The question here is which biaxial strain in the (100) plane sets the density of Ce2SnS5 (Pbam) to 5.727 g/cm³, within 0.005 g/cm³, and we answer it with LDA calculations in VASP. Only the settings -0.5, 0, +0.5 and +1 % are open to calculation.

Our first run uses +1 % and returns 5.661 g/cm³. The current result is too low. It is known that stretching a crystal usually lowers its density. The search accordingly steps to +0.5 %, where the value becomes 5.695 g/cm³. Drawing a straight line through the last two results, we expect the target at about +0.03 %. The nearest setting, 0 %, yields 5.730 g/cm³. With this value inside the tolerance, no further run is needed.

The table below lists every run described above in the order in which it was made.

```
strain (%),density (g/cm³)
1,5.661
0.5,5.695
0,5.730
```